At which pressure does the lattice parameter c of Mg5ZnO6 (Cmmm) reach 4.1422 Å, to within 0.0040 Å? Calculations with rigid-ion Morse in LAMMPS can answer that. Not every setting is open to calculation. Runs can be carried out at 0, 4, 8 and 12 GPa only.

A first calculation is made at 0 GPa. It returns 4.2284 Å. The result so far is too high, and physics points the way: pressure usually shortens the lattice parameters. Moving accordingly to 4 GPa gives 4.1972 Å.

The last two points, joined by a straight line, suggest about 11.1 GPa. Taking the nearest setting, 12 GPa, the result is 4.1442 Å. With that, the target of 4.1422 Å is met within the tolerance after three runs.